Using PET-OMat-S in UPET, I searched for the biaxial strain in the (001) plane at which the density of ZrAl2O5 (Cmcm) equals 4.041 g/cm³, within a tolerance of 0.005 g/cm³. The calculations can only be carried out at 0, +1, +2 and +3 %, so the answer is limited to these settings.

The calculation at 0 %, the first of the series, gave 4.076 g/cm³.

It is known that stretching a crystal usually lowers its density. As the value was too high, the next run used +1 %, and the result was 4.043 g/cm³.

With this result the target is met within the tolerance, after two runs.